The 13 crystals that contain phosphorus are searched for a maximum zone-centre phonon frequency without LO shift of 223.75 cm⁻¹, within 5.00 cm⁻¹, by calculating one candidate at a time with CHGNet 0.3.0 in the chgnet package.

Earlier calculations give the following values of mean nearest-neighbour distance for the candidates:

| candidate | structure | mean nearest-neighbour distance (Å) |
|---|---|---|
| AlGa2P3 | P3m1 | 2.380 |
| CoSnPF | P4/mmm | 2.271 |
| Ga3As2P | I-4m2 | 2.427 |
| Ga2AsP | P3m1 | 2.408 |
| InP | zinc blende | 2.580 |
| CuSnPF | P4/mmm | 2.277 |
| CaGa2P2 | P6_3/mmc | 2.528 |
| BP | zinc blende | 1.966 |
| RuP2 | Pnnm | 2.268 |
| NiSnPF | P4/mmm | 2.231 |
| Ga2AsP | P-4m2 | 2.414 |
| LiZnP | half-Heusler | 2.482 |
| Ga2AsP | R3m | 2.392 |

The choice is guided by earlier results for crystals that contain phosphorus: where the mean nearest-neighbour distance is larger, the maximum zone-centre phonon frequency without LO shift is mostly lower.

The search starts with NiSnPF, whose maximum zone-centre phonon frequency without LO shift comes out as 329.72 cm⁻¹. Too high, hence a larger mean nearest-neighbour distance. Ga3As2P, at 2.427 Å, gives 226.27 cm⁻¹. The result is within the tolerance, and this crystal is the one sought.